The goal is a band gap of 0.89 eV, within 0.02 eV, for CdS (zinc blende). The setting to adjust is the volume per atom, and each run uses RPBE in the unnamed plane-wave code. Keep in mind that calculations are possible at 24.808, 25.489, 26.817, 27.097, 27.388, 28.529 and 30.241 Å³ only.

The first run, at 28.529 Å³, gives 1.02 eV. This is too high, and a single run does not show which way to go, so a second run is made at 27.097 Å³. It gives 1.13 eV. The last two runs, joined by a straight line, point to about 30.22 Å³. At 30.241 Å³, the nearest setting available, the result is 0.88 eV. This result lies within the tolerance, and the search ends here.

The table below lists every run described above, in the order in which they were made.

| volume per atom (Å³) | band gap (eV) |
|---|---|
| 28.529 | 1.02 |
| 27.097 | 1.13 |
| 30.241 | 0.88 |